Which of 16 crystals that contain gallium has a formation energy of -0.8979 eV/atom, to within 0.0700 eV/atom? The formation energy is calculated with PBE in SIESTA 5.4.2, one candidate at a time.

Earlier calculations give the volume per atom of each candidate, as listed below.

| candidate | volume per atom (Å³) |
|---|---|
| Ga4In4SbAs5P2 (Fmm2) | 26.9 |
| Al3Ga4As4P3 (R3m) | 22.7 |
| GaBSb2 (R3m) | 24.4 |
| GaIn4As3P2 (R3m) | 27.5 |
| AlGa3Sb4 (R3m) | 30.5 |
| SrZrGa2Pb2 (Amm2) | 27.6 |
| Ga2In2SiO8 (C2/m) | 12.7 |
| ScGaP2O8 (P-4) | 16.6 |
| ZrTa2Ga9 (C2/m) | 16.6 |
| GaIn10Sn (C2) | 27.5 |
| YGaN2 (P-6m2) | 15.0 |
| Al2GaIn3Sb3As3 (Cm) | 30.1 |
| ZnAlGaSe4 (I-4) | 25.0 |
| Ga2Pt3Sb2 (C2/m) | 20.7 |
| GaIr2Sb (P-6m2) | 18.6 |
| GaAlN2 (R-3m) | 9.2 |

In earlier results for crystals that contain gallium, the formation energy was mostly higher where the volume per atom was larger. This rule, limited to crystals that contain gallium, informs the selection.

For ZnAlGaSe4, the first candidate, the formation energy is -0.7739 eV/atom.

Since the value is too high, GaBSb2 is chosen for its smaller volume per atom of 24.4 Å³. Its result is 0.2712 eV/atom.

The result for GaBSb2 moved away from the target, against the rule of thumb. So volume per atom is not all that counts. The search continues. Since the value is too high, Ga2In2SiO8 is chosen for its smaller volume per atom of 12.7 Å³. Its result is -1.8122 eV/atom.

Linear estimate from the last two results: a volume per atom of about 17.8 Å³. The closest remaining candidate is GaIr2Sb, at 18.6 Å³. It gives -0.1023 eV/atom.

Above the target, so the search moves to a smaller volume per atom. YGaN2, with 15.0 Å³, gives -0.8887 eV/atom.

This crystal is the one sought. The search is complete after five runs.